The target is an electron affinity of 4.30 eV, with a tolerance of 0.20 eV. We compute candidates from 9 films that contain chlorine one after the other, using r2SCAN in VASP. We take the crystal structures as relaxed with PBE and do not relax them again. The table below lists the band gap of each candidate from earlier calculations.

| candidate | crystal structure | film | band gap (eV) |
|---|---|---|---|
| BaCl2(110) | fluorite | 10.3 Å | 5.5 |
| KClO3(100) | Pnma | 13.8 Å | 5.8 |
| Cs2SnCl6(100) | Fm-3m | 3.8 Å | 3.4 |
| Ca2ClF3(111) | – | 13 Å, Cl at the surface | 6.0 |
| AgCl(001) | rock salt | 11.2 Å | 1.6 |
| K2HCl(11-20) | R-3m | 8.6 Å | 3.6 |
| Sr3H4Cl2(111) | – | 10 Å, Cl at the surface | 2.4 |
| Ge3Cl(0001) | – | 10 Å, H-capped, Cl at the surface | 0.2 |
| K2PdCl6(111) | Fm-3m | 5.7 Å | 1.7 |

Among films that contain chlorine, a larger band gap has mostly gone together with a smaller electron affinity in earlier results, and the search makes use of this. The search opens with K2HCl(11-20). Its electron affinity is 0.59 eV. The result lies below the target. We move to a smaller band gap and choose AgCl(001) (1.6 eV), which yields 4.20 eV. That is within the tolerance, so the search has found its crystal.